Target: mean nearest-neighbour distance of MgZnO2 (P3m1) equal to 1.950 Å, tolerance 0.002 Å. Variable: pressure. Method: rigid-ion Morse. Program: LAMMPS 22 Jul 2025. Runs are available only at the following settings: 0, 2.5, 5, 7.5 and 10 GPa.

The initial calculation at 0 GPa yields 1.970 Å.

Because pressure usually brings the atoms closer together, and the value obtained so far is too high, the search moves to 5 GPa. This run gives 1.950 Å. This meets the target within the tolerance, which concludes the search.